# Finding the biaxial strain in the (0001) plane that gives Al3In2As5 (R3m) a chosen density

We want to find the biaxial strain in the (0001) plane at which Al3In2As5 (R3m) has a density of 4.49 g/cm³, give or take 0.01 g/cm³. To get there we run LDA calculations in Quantum ESPRESSO 7.5. Keep in mind that runs are possible only at 0, +1, +2 and +3 %, and at no other setting.

Starting at +1 %, we get 4.61 g/cm³. The result is too high. It helps to recall that stretching a crystal usually lowers its density. Following that, we try +2 %, which gives 4.55 g/cm³. The linear estimate from the last two runs is about +3.0 %. We take +3 %, the nearest setting we have, which gives 4.49 g/cm³. That is within the tolerance of the target, so the search ends here.

Every run mentioned so far appears in the table below, earliest first.

```
strain (%),density (g/cm³)
1,4.61
2,4.55
3,4.49
```